Setting the biaxial strain in the (0001) plane to obtain a target density for SiC (P6_3mc)

Using GPAW 26.7.0 and PBE, we look for the biaxial strain in the (0001) plane at which the calculated density of SiC (P6_3mc) equals 3.20 g/cm³, allowing a deviation of 0.01 g/cm³. For this task, the runs have been set up at -1.5, -0.75, 0, +0.75 and +1.5 % and at no other settings.

A first run at 0 % gives a value of 3.16 g/cm³.

Since the value is too low and stretching a crystal usually lowers its density, there is no need to test settings on the other side. The next run, at −0.75 %, produces 3.20 g/cm³.

The result is within the accepted tolerance, so we can stop.